## Finding the thickness of a film with (010) faces at which GaIn3Sb4 (Cm) reached a chosen ionisation energy

The question was at which thickness of a film with (010) faces GaIn3Sb4 (Cm) would have an ionisation energy of 4.57 eV, to within 0.01 eV. Calculations with PBE in VASP 6.6.1 were used to answer it. We were able to run the calculations at 4.6, 6.9, 9.2 and 11.5 Å and at no other settings.

I started at 11.5 Å, which gave 4.53 eV.

Since the first run had been at the end of the available settings and its value was too low, the remaining candidates all lay on one side. Running 6.9 Å next gave 4.61 eV.

Since the target fell between the values at 6.9 Å and 11.5 Å, I chose 9.2 Å, which lies between them. This gave 4.57 eV.

This met the target of 4.57 eV within the tolerance, so the search was complete.